This search looks for the thickness of a film with (010) faces that gives Nb2AsP (Imm2) a surface energy of 2.16 J/m², within 0.01 J/m². All runs use SevenNet-l3i5 in SevenNet 0.13.0. The choice is limited to 3.4, 5.1, 6.8 and 8.5 Å. Runs at other settings are not possible.

The search starts at 6.8 Å, which gives 2.18 J/m².

Above target. With one point the trend is unknown, so 5.1 Å is tried next. Result: 2.15 J/m².

The value is within the tolerance. The target was 2.16 J/m². Runs made: two runs.